For InN (rock salt), the strain along [001] under uniaxial stress is adjusted until the calculated volume per atom lies within 0.005 Å³ of 12.741 Å³. All runs use r2SCAN in VASP 6.6.1. Only the settings -0.75, 0, +0.75 and +1.5 % can be computed.

The first run, at 0 %, gives 12.668 Å³. Present result: too low. Relevant relation: stretching a crystal usually gives it more volume. Next setting: +0.75 %. Result at +0.75 %: 12.705 Å³. Assuming a straight line through the last two results, the target lies near +1.48 %. The run is made at the closest available setting, +1.5 %, and gives 12.744 Å³. With this result the target of 12.741 Å³ is reached within the tolerance, and the search stops.